# Finding the strain along [100] under uniaxial stress that gives Sr2In2O5 (Ima2) a chosen volume per atom

This section describes a search for the strain along [100] under uniaxial stress that brings the volume per atom of Sr2In2O5 (Ima2) to 16.11 Å³, within a tolerance of 0.01 Å³. All runs used MACE-MPA-0 in MACE 0.3.16. The setting can take only the values -0.8, 0, +0.8 and +1.6 %, and no other values were available for the calculations.

Starting at 0 %, we obtain 16.16 Å³.

Our value is too high. We know that stretching a crystal usually gives it more volume, so the next setting to try is −0.8 %, and it yields 16.12 Å³. This value is close enough to the target of 16.11 Å³, and no further runs are needed.